Strain along [1-100] under uniaxial stress needed for a given volume per atom of MgB2 (P6/mmm)

This search looks for the strain along [1-100] under uniaxial stress at which MgB2 (P6/mmm) has a volume per atom of 9.66 Å³, within 0.02 Å³. Each run uses r2SCAN in the unnamed plane-wave code. Runs are available only at 0, +1.5, +3 and +4.5 %.

Run one is at +4.5 % and gives 9.89 Å³. The last result was too high. The next setting was chosen on the side indicated by a known effect. That effect is that stretching a crystal usually gives it more volume. With +3 %, the value is 9.77 Å³. From a straight line through the last two runs, the target lies at about +1.6 %. At +1.5 %, the nearest setting, the result is 9.66 Å³. This value lies close enough to the target of 9.66 Å³. The search is complete.